The task is to find the strain along [001] under uniaxial stress at which BC2N (P222_1) has a band gap of 3.49 eV, give or take 0.01 eV. We use HSE06@PBE in GPAW and try one setting after another. Before these calculations, the crystal structures had already been relaxed with a different method, PBEsol. Only -1, 0, +1 and +2 % are available as settings for the runs, and any answer must be chosen from among them.

Our first calculation, at -1 %, yields 3.28 eV. Since the first run sat at the edge of the available settings and its value was too low, all remaining candidates lie on one side. Of these, +1 % comes next, and it gives 3.49 eV. This is close enough to 3.49 eV to count as a match, so no further runs are needed. In total we made two runs.